### Selecting one of the films with (11-20) faces that contain antimony by its ionisation energy

This section searches 13 films with (11-20) faces that contain antimony for an ionisation energy of 4.82 eV, with a tolerance of 0.02 eV. The ionisation energy is calculated for each candidate in turn, with PBEsol in VASP 6.6.1.

Earlier calculations provide the band gap for all candidates, shown in the table.

```
candidate           crystal structure                    film  band gap (eV)
AlSb(11-20)                  wurtzite                   8.7 Å           1.22
ZnSiSbAs(11-20)                     –  8 Å, As at the surface           0.28
Al2GaInSb4(11-20)                 R3m                  11.0 Å           0.49
Al2SbAs(11-20)                   P3m1                   8.4 Å           1.27
In5Sb2As3(11-20)                  R3m                   6.6 Å           0.27
InAlSb2(11-20)                   P3m1                  11.2 Å           0.83
Y2CoAgSb2(11-20)                  R3m                   4.6 Å           0.16
In3Sb2As(11-20)                  P3m1                   4.5 Å           1.17
Al3Sb2As(11-20)                  P3m1                   8.5 Å           0.73
AlGa4Sb5(11-20)                   R3m                   4.3 Å           1.02
Al3In2SbAs4(11-20)                R3m                   6.3 Å           0.31
ZnAlSbTe(11-20)                   R3m                   6.5 Å           0.46
GaIn2Sb3(11-20)                  P3m1                   4.5 Å           1.01
```

For films with (11-20) faces that contain antimony, earlier results suggest that the ionisation energy is mostly higher where the band gap is larger. The choice of candidates follows this trend. First, Al2SbAs(11-20) is calculated. Its ionisation energy is 5.17 eV. Too high, so GaIn2Sb3(11-20) is tried next, with a smaller band gap of 1.01 eV. Its result is 4.84 eV. Since the value is within the tolerance, this crystal is the answer, and no further crystals need to be checked.